# Screening crystals that contain germanium for a target Young's modulus

The search covers 10 crystals that contain germanium. For each candidate, UPET 0.3.1 calculates the Young's modulus with PET-OMAD-S. The target is 191 GPa, with a tolerance of 3 GPa. For each candidate, the volume per atom is already known from earlier calculations. The table shows these values.

\begin{tabular}{lrr}
\hline
candidate & structure & volume per atom (Å³) \\
\hline
Si2Ge3Sn & Cmc2\_1 & 23.301 \\
Cu2GeSnP4 & I-4 & 19.489 \\
CaLaAg4Ge4 & C2/m & 20.009 \\
GePb2C2 & R3m & 18.361 \\
Ge4PbC3 & P3m1 & 16.119 \\
VWGe2 & Pmm2 & 14.808 \\
Si4Ge3Sn3 & Imm2 & 24.821 \\
SrCuPdGe2 & I-4m2 & 18.729 \\
HfSiGeC & P3m1 & 17.737 \\
Ge5Sn7 & P3m1 & 29.578 \\
\hline
\end{tabular}

In earlier results for crystals that contain germanium, the volume per atom and the Young's modulus mostly move in opposite directions. Candidates with a larger volume per atom are therefore expected to have a lower Young's modulus. This guides the choice.

The search begins with Ge5Sn7, which gives a Young's modulus of 53 GPa. The target is higher than this result. The next choice is VWGe2, whose volume per atom is smaller, at 14.808 Å³. It gives 193 GPa. This is the crystal the search was looking for. It was found after two runs.